# Finding the pressure at which SiC (wurtzite) reaches a target density

Using SIESTA with PBE+D3(BJ), we search for the pressure that gives SiC (wurtzite) a density of 3.33 g/cm³, accepting any result within 0.01 g/cm³ of this value. Within the present set of calculations, the setting can take only the values 0, 5, 10, 15 and 20 GPa, and values in between are not accessible.

The first run, at 0 GPa, gives 3.19 g/cm³.

As the current result is too low and pressure raises the density, the search continues on the side this indicates, with 10 GPa. That run gives 3.34 g/cm³.

That is close enough to the target, so the search stops at this point, having taken two runs.

From interpolation between the runs, a value of exactly 3.33 g/cm³ corresponds to a setting of about 9.33 GPa.